Search among crystals of space group P4mm for a given minimum direct gap

Question: which of 11 crystals of space group P4mm has a minimum direct gap of 1.823 eV, within 0.100 eV? The minimum direct gap is calculated with LDA in GPAW 26.7.0, one candidate at a time. Earlier calculations give the following values of the formation energy for the candidates.

| candidate | formation energy (eV/atom) |
|---|---|
| BaTiO3 | −3.48 |
| SrTiO3 | −3.54 |
| CsKHI | −0.98 |
| MgSnO3 | −2.05 |
| NaTi2BiO6 | −2.73 |
| Sr2HfTiO6 | −3.60 |
| Na2Cu2TeSe | −0.52 |
| YSc2InN4 | −1.62 |
| Na2Li2TeSe | −1.09 |
| Sr2ZrTiO6 | −3.58 |
| NaLiCu2Se2 | −0.63 |

Trend for crystals of space group P4mm from earlier results: higher formation energy, mostly smaller minimum direct gap. The search follows this trend.

The search begins with Sr2HfTiO6, for which the calculated minimum direct gap is 2.658 eV.

This is too high, so a crystal with a higher formation energy is next: NaTi2BiO6, with a formation energy of −2.73 eV/atom. It gives 2.438 eV.

Above target, so the next choice is YSc2InN4, with a higher formation energy of −1.62 eV/atom. It yields 0.268 eV.

The result is too low. MgSnO3, with a lower formation energy of −2.05 eV/atom, follows and gives 1.587 eV.

Search ended without a match. From the results obtained and the search rule, the wanted crystal should have a formation energy between −2.73 eV/atom and −2.05 eV/atom. No untried candidate falls in this interval. Closest result: MgSnO3, with 1.587 eV.